The target was a formation energy of −1.934 eV/atom, within 0.080 eV/atom, among 12 crystals that contain aluminium. Each candidate was calculated separately with PBEsol in Quantum ESPRESSO.

The candidates and their known values of mean atomic mass were as follows.

| candidate | structure | mean atomic mass (u) |
|---|---|---|
| Al2GaInSb4 | Cm | 90.7 |
| Al5Sb3AsP | R3m | 60.6 |
| AlInO2 | R-3m | 43.4 |
| AlIn4P5 | R3m | 64.1 |
| Al3InCu2 | Fmm2 | 53.8 |
| TaAl2Co | I-4m2 | 73.5 |
| Sc4AlN5 | C2/m | 27.7 |
| AlNi6Au | P4/mmm | 72.0 |
| AlSiP | R3m | 28.7 |
| AlPb | R-3m | 117.1 |
| Sc2AlBiO6 | R3 | 42.2 |
| Al3Ga2P5 | Imm2 | 37.5 |

The choice of candidates followed earlier results for crystals that contain aluminium, in which a higher mean atomic mass mostly came with a higher formation energy. The first candidate, Al3Ga2P5, gave a formation energy of −0.506 eV/atom. The result exceeded the target, and Sc4AlN5, whose mean atomic mass was 27.7 u, was chosen for its lower mean atomic mass. It gave −1.912 eV/atom. The target was met by Sc4AlN5, at −1.912 eV/atom, after two runs.